This search finds the biaxial strain in the (0001) plane that brings the mean nearest-neighbour distance of Zn (hcp) to 2.655 Å, with a tolerance of 0.006 Å. All runs were done with PBEsol+D3(BJ) in VASP 6.6.1. Only the settings -1.2, 0, +1.2 and +2.4 % can be used here, so any value in between has to be judged from these runs.

Run 1 is at 0 % and yields 2.606 Å.

The current value is too low, and stretching a crystal usually moves its atoms apart. This points to +2.4 % as the next setting. The run gives 2.669 Å.

The runs at 0 % and +2.4 % fall on either side of the target. The next run, at +1.2 % between them, yields 2.637 Å.

This search finds no acceptable setting. The results for the adjacent settings +1.2 % and +2.4 % lie on either side of 2.655 Å, and both fall outside the tolerance. +2.4 % is closer, with 2.669 Å. By linear interpolation, the target corresponds to roughly +1.9 %.